In this protocol the maximum zone-centre phonon frequency without LO shift of 9 crystals of space group Cmcm is calculated one crystal after the other with r2SCAN in the unnamed code until one of them reaches 886 cm⁻¹ within 40 cm⁻¹.

The candidates are listed below together with their mean atomic mass, which is known beforehand.

| candidate | mean atomic mass (u) |
|---|---|
| SrO2 | 40 |
| YGa2N3 | 45 |
| CaSeO4 | 31 |
| CoSO4 | 26 |
| TaB | 96 |
| ZrGe2 | 79 |
| Au2PbP2 | 133 |
| BaAsF | 77 |
| MnSO4 | 25 |

In earlier results for crystals of space group Cmcm, those with a higher mean atomic mass have mostly shown a lower maximum zone-centre phonon frequency without LO shift, and the selection of candidates relies on this. The search starts with MnSO4, whose maximum zone-centre phonon frequency without LO shift is calculated to be 1233 cm⁻¹. The result is above the target, so we continue with YGa2N3, a candidate with a higher mean atomic mass (45 u), and obtain 756 cm⁻¹. By a straight line through the last two results, the target lies near a mean atomic mass of 40 u. SrO2 comes closest among the rest (40 u) and gives 888 cm⁻¹. This crystal thus meets the target within the tolerance, which concludes the search after three runs.